# Pressure required for a target Poisson's ratio in KBr (rock salt)

Calculations with PBEsol in Quantum ESPRESSO were used to find the pressure at which the Poisson's ratio of KBr (rock salt) came to 0.319, to within 0.005. Runs were available for 0, 1.5, 3 and 6 GPa, and only for these.

A first run was made at 0 GPa. It gave 0.279. With the first run at the end of the range and its value too low, only one direction was left to search. The run at 1.5 GPa followed and returned 0.320. The result lay within the tolerance of the target, so no further runs were made. Interpolation between the runs put exactly 0.319 at about 1.46 GPa.